Target: volume per atom of WMoN2 (P-3m1) at 10.26 Å³ ± 0.01 Å³. Variable: strain along [0001] under uniaxial stress. Method PET-OMat-S, program UPET 0.3.1. Runs are available only at -1.5, 0, +1.5 and +3 %.

The first calculation, at +1.5 %, gives 10.20 Å³.

Because stretching a crystal usually gives it more volume, a value that is too low calls for a step toward +3 %. Run at +3 %: 10.27 Å³. That meets the tolerance. No further runs needed.